This search looks for the pressure that gives Ge2SnSe3 (C2/m) a lattice parameter b of 3.98 Å, within 0.01 Å. Each run is a calculation with PBE in CP2K. The calculations could be run only at 0, 1.5, 3 and 6 GPa.

At 0 GPa, the first calculation yields 4.11 Å.

A known effect guides the next step: pressure usually shortens the lattice parameters. The value so far is too high. So the search moves to 3 GPa. That run gives 4.04 Å.

By a linear estimate, the target lies near 5.6 GPa. The next run uses the closest setting, 6 GPa. It returns 3.98 Å.

This meets the target closely enough, and the search ends.